**The mean nearest-neighbour distance of crystals that contain strontium compared with a target value**

We look for a crystal with a mean nearest-neighbour distance of 2.9078 Å, allowing 0.0400 Å, among 14 crystals that contain strontium. One candidate at a time is calculated with PBEsol in VASP 6.6.1.

The following table gives the known mean atomic mass of every candidate.

```
candidate,mean atomic mass (u)
KSrZrNbO6 (F-43m),40.68
Sr2InPd2 (C2/c),100.58
SrLa2ZrO6 (P2_1/c),55.27
RbSrBi (Imm2),127.36
SrMgZrHfO6 (Pmm2),47.76
SrPd2Sb2 (I4/mmm),108.80
SrGa2Ag3 (P6/mmm),91.78
SrCl2 (Pnnm),52.84
Sr2LaTaO6 (P4/mmm),59.11
SrTi2PbO6 (Fm-3m),48.65
SrCdS2O8 (Amm2),32.68
SrEuSi2Ge2 (Imm2),73.50
SrCu2P2 (I4/mmm),55.33
SrSc2NbO6 (R32),36.64
```

Within crystals that contain strontium, the mean nearest-neighbour distance has mostly been larger where the mean atomic mass is higher, according to earlier results. This rule, limited to crystals that contain strontium, steers the choice of candidates.

The search starts with SrMgZrHfO6, which gives 2.0829 Å. Because this is too low, we try Sr2InPd2, which has a higher mean atomic mass (100.58 u), and obtain 2.9115 Å. The search ends with this crystal, after two runs.